For In2O3 (R-3c), the biaxial strain in the (0001) plane is varied until the minimum direct gap comes to 0.98 eV, within 0.01 eV. The calculations use PBEsol in FLEUR. The crystal structures had been relaxed beforehand with PBE. Only the settings -2, -1, 0, +1 and +2 % are available for runs.

A first calculation at 0 % yields 0.94 eV. This is under the target. A second point is needed to see which way to move, so the next run is at -1 %: 0.98 eV. This is within the tolerance, and the search ends after two runs.